Goal: a density of 7.604 g/cm³, within 0.200 g/cm³. Candidates: 11 crystals of space group P-3m1. Method: PBEsol in VASP, one candidate per run.

We already have the mean atomic mass for all candidates. They are listed here.

| candidate | mean atomic mass (u) |
|---|---|
| CaGe2Sn2 | 84.6 |
| Al3GaCu4O8 | 33.3 |
| ZnHgPt2Si4 | 96.1 |
| CsMo2BO8 | 38.6 |
| CrCuTe2 | 92.7 |
| Mg2CrMoN4 | 31.6 |
| Y2GaInO6 | 45.8 |
| CoCu5 | 62.8 |
| Al2Pt9Ge | 156.9 |
| ScIn2N3 | 52.8 |
| ScTaInC | 88.2 |

For crystals of space group P-3m1, a higher mean atomic mass mostly means a higher density. We use this to choose the next candidate.

The first candidate is CaGe2Sn2. Its density comes out at 5.524 g/cm³.

Too low. We move to a higher mean atomic mass and pick ZnHgPt2Si4, whose mean atomic mass is 96.1 u. This gives 9.066 g/cm³.

A straight line through the last two results puts the target at a mean atomic mass of about 91.4 u. Of the remaining candidates, CrCuTe2 comes nearest (92.7 u). It gives 7.515 g/cm³.

This crystal meets the target of 7.604 g/cm³. The search ends after three runs.